The aim was to find the share of Ga replaced by In at which the formation energy of AlGa3O6 (Cm) reached -1.940 eV/atom, within 0.020 eV/atom. Calculations with SevenNet-0 in SevenNet 0.13.0 were used. Runs were possible only at 0, 33.3, 66.7 and 100 %.

The search started at 100 %, which gave -1.832 eV/atom.

The search opened at an extreme setting. The value there exceeded the target, so the next run moved inward to 33.3 %, which yielded -2.073 eV/atom.

A straight line through the two latest runs gave about 70 % for the target, so the next run was at 66.7 %, the closest available. It gave -1.928 eV/atom.

This was within the tolerance, and the search for -1.940 eV/atom ended after three runs.

All runs described above are listed below in the order in which they were made.

```json
[
  {"share replaced (%)": 100, "formation energy (eV/atom)": -1.832},
  {"share replaced (%)": 33.3, "formation energy (eV/atom)": -2.073},
  {"share replaced (%)": 66.7, "formation energy (eV/atom)": -1.928}
]
```